We ask at which biaxial strain in the (010) plane the mean nearest-neighbour distance of Pd3PtSi4 (Pm) reaches 2.452 Å, within 0.001 Å. We answer this with r2SCAN calculations in VASP 6.6.1. Calculations are available only at 0, +1.2, +2.4 and +3.6 %.

We start at 0 %. This gives 2.431 Å. The result to date is too low. The next step follows from the fact that stretching a crystal usually moves its atoms apart. Setting +2.4 % gives 2.452 Å. This is within the tolerance, so no further run is needed.